Using PET-OMat-S in UPET, we look for the biaxial strain in the (110) plane at which Cd2SiSnP4 (I-4) has a volume per atom of 24.45 Å³, give or take 0.08 Å³. Runs are limited to -2.4, -1.2, 0, +1.2 and +2.4 %, and no other setting can be chosen.

We start at 0 % and obtain 23.86 Å³. The current value is too low. Since stretching a crystal usually gives it more volume, the next setting has to lie on the side that corrects this, which is +1.2 %. It gives 24.25 Å³. The result moved toward the target without reaching it, so the next run goes further, to +2.4 %, and gives 24.66 Å³. The target of 24.45 Å³ lies between the results for +1.2 % and +2.4 %, which are neighbouring settings, but neither result is within the tolerance. The closer of the two is +1.2 %, with 24.25 Å³. A straight line between the two results reaches the target at about +1.8 %.